A survey of films with (001) faces that contain nitrogen in search of a wanted minimum direct gap

The question here is which of 8 films with (001) faces that contain nitrogen has a minimum direct gap of 0.5 eV, within 0.1 eV. The minimum direct gap is calculated with r2SCAN in the unnamed code, one candidate at a time.

Earlier calculations provide the mean nearest-neighbour distance of each candidate, and we list these values here.

```
candidate         crystal structure                     film  mean nearest-neighbour distance (Å)
Sr10N5Cl2F3(001)                  –  13 Å, Cl at the surface                                2.572
Ca2VN3(001)                    C2/c                   17.2 Å                                1.981
Sr2NF(001)                    Fd-3m                    7.9 Å                                2.547
Sr10Br2N5F3(001)                  –  13 Å, Br at the surface                                2.585
ScN(001)                  rock salt                    8.9 Å                                2.184
Ca2PN3(001)                    Cmce                   16.8 Å                                1.886
GeN2(001)                      Pa-3                   11.7 Å                                1.627
YSc2N3(001)                    Cmcm                   11.7 Å                                2.214
```

The choice is guided by a trend seen in earlier results for films with (001) faces that contain nitrogen: a larger mean nearest-neighbour distance mostly comes with a smaller minimum direct gap.

We begin with GeN2(001), which gives 2.1 eV.

This is too high, so we turn to a crystal with a larger mean nearest-neighbour distance: YSc2N3(001), with 2.214 Å. It gives 0.5 eV.

This is the crystal we wanted, and the search ended after two runs.